### Finding the biaxial strain in the (0001) plane that gives MnCoP (P-62m) its wanted volume per atom

The aim is to find the biaxial strain in the (0001) plane at which MnCoP (P-62m) attains a volume per atom of 11.62 Å³, to within 0.02 Å³. Calculations with PBE in Quantum ESPRESSO 7.5 provide the answer. We restrict the runs to -1.2, 0, +1.2 and +2.4 %, and no intermediate settings are computed.

A first run at 0 % returns 11.31 Å³. The value so far is too low. Since stretching a crystal usually gives it more volume, the search moves to +2.4 %, which gives 11.61 Å³. This is within the tolerance of the target value, so the search ends.